### Screening crystals that contain titanium by maximum zone-centre phonon frequency without LO shift

The maximum zone-centre phonon frequency without LO shift of 9 crystals that contain titanium is not yet known. One with 346.50 cm⁻¹, within 20.00 cm⁻¹, is wanted. They are calculated one at a time with r2SCAN in the unnamed plane-wave code.

The mean nearest-neighbour distance of each candidate is known from earlier calculations. The table lists it.

```
candidate	structure	mean nearest-neighbour distance (Å)
TiGa2Ag	I-4m2	2.73
TiMoSi2Ge2	F222	2.54
Ti3NbN4	Cmmm	2.12
ZrTiPb2O6	Cm	2.01
Ti2TaAl5	P4/mmm	2.77
TiWN	Pmn2_1	2.07
TiTaNb2C4	P4/mmm	2.22
TiSnO4	I4_1md	1.97
TiAl2Cu	P-6m2	2.64
```

For crystals that contain titanium, earlier results link mean nearest-neighbour distance and maximum zone-centre phonon frequency without LO shift. A larger mean nearest-neighbour distance usually comes with a lower maximum zone-centre phonon frequency without LO shift. The next candidate is chosen on this basis.

The first calculation, for TiSnO4, gives 780.43 cm⁻¹. The value is too high. So the next pick is TiGa2Ag, whose mean nearest-neighbour distance is larger, at 2.73 Å. It gives 242.64 cm⁻¹. The linear estimate from the last two results is a mean nearest-neighbour distance of about 2.58 Å. Among the remaining candidates, TiMoSi2Ge2 is nearest, with 2.54 Å. The result is 375.01 cm⁻¹. A linear estimate from the last two results gives a mean nearest-neighbour distance of about 2.58 Å. The nearest remaining candidate is TiAl2Cu, with 2.64 Å. Its result is 342.78 cm⁻¹. This is the crystal that was sought. The search ends.